Among 15 crystals that contain tin, the one with a maximum zone-centre phonon frequency without LO shift of 490.9 cm⁻¹, within 20.0 cm⁻¹, was sought by calculating one candidate after another with MACE-MPA-0 in MACE 0.3.16. The following table gathers the bulk modulus of the candidates, taken from earlier calculations.

| candidate | structure | bulk modulus (GPa) |
|---|---|---|
| BeSnTeC | I2_12_12_1 | 62.30 |
| CdSnTeSe | R3m | 39.08 |
| GeSnPb4C4 | Imm2 | 72.44 |
| Hf3SnSe8 | P2 | 44.35 |
| Sn4Se3S5 | Cm | 34.52 |
| Cu3AuSn4 | P2/m | 71.10 |
| Mg6SnO7 | R-3m | 140.36 |
| Ba4CaSn5O15 | P4/mmm | 136.61 |
| Cu3Pd3Sn2 | Pmm2 | 117.64 |
| ZrSn3S8 | R-3m | 36.92 |
| GeSn3C2 | C222_1 | 90.56 |
| Ge2SnC3 | P3m1 | 137.31 |
| SrCaSn2O6 | Fm-3m | 145.67 |
| ZnCdSnO4 | Pmma | 128.31 |
| ZnTl2SnS4 | C2/m | 24.36 |

The choice of candidates was guided by a trend seen earlier for crystals that contain tin: where the bulk modulus is higher, the maximum zone-centre phonon frequency without LO shift is mostly higher as well.

For GeSnPb4C4, the first candidate, the calculated maximum zone-centre phonon frequency without LO shift is 427.9 cm⁻¹.

The value is too low, which points to a crystal with a higher bulk modulus, and GeSn3C2, whose bulk modulus is 90.56 GPa, yields 484.5 cm⁻¹.

The value is close enough to 490.9 cm⁻¹ to identify this crystal as the one sought, after two runs.